Dependence of the volume per atom of Al2In2SbN3 (P3m1) on the pressure

At what pressure does the volume per atom of Al2In2SbN3 (P3m1) come to 16.553 Å³, within 0.020 Å³? To find out, calculations were run with rev-vdW-DF2 in VASP. Calculations are available only at the settings 0, 0.5, 1 and 2 GPa.

The first run, at 0 GPa, gives 16.677 Å³.

At this stage the value was too high. It is known that pressure lowers the volume per atom. The search therefore turned to 0.5 GPa, and the result was 16.562 Å³. This is close enough to the target of 16.553 Å³, and the search stops.